The aim is to determine at which biaxial strain in the (100) plane the strain normal to the plane of LaAgSb2 (P4/nmm) reaches -1.76 %, within 0.20 %. This is addressed with calculations at the r2SCAN level in VASP. Calculations are available only at -2.4, -1.2, +1.2 and +2.4 %.

The search begins at -2.4 %, where the result is 1.84 %. So far the result is too high. It is known that a crystal that is stretched in a plane usually gets thinner across it. The search therefore moves to +1.2 %, and the result there is -0.89 %.

A straight line through the two most recent results suggests the target near +2.3 %. The closest available setting is at +2.4 %, and there the value is -1.80 %. This satisfies the tolerance. The search therefore ends, having required three runs in total.